The following runs, performed with MEAM in LAMMPS, seek the biaxial strain in the (001) plane that brings the maximum zone-centre phonon frequency without LO shift of TiPt3 (Cu3Au type) to 319.9 cm⁻¹, with a tolerance of 1.0 cm⁻¹. Calculations are available only at the following settings: -2.4, -1.2, 0, +1.2 and +2.4 %.

The first run, at 0 %, gives 304.1 cm⁻¹.

Being too low, this value calls for a second run, since the direction cannot be inferred from one point. At -1.2 % the result is 311.4 cm⁻¹.

From the last two runs, a linear estimate puts the target at about -2.6 %. Of the settings available, -2.4 % lies closest, and there the result is 320.0 cm⁻¹.

The result is within the tolerance, so no further run is needed. In total, three runs were made.

The following table records every run discussed here, in the sequence of execution.

\begin{tabular}{lr}
\hline
strain (\%) & max. phonon at Γ, no LO shift (cm⁻¹) \\
\hline
0 & 304.1 \\
-1.2 & 311.4 \\
-2.4 & 320.0 \\
\hline
\end{tabular}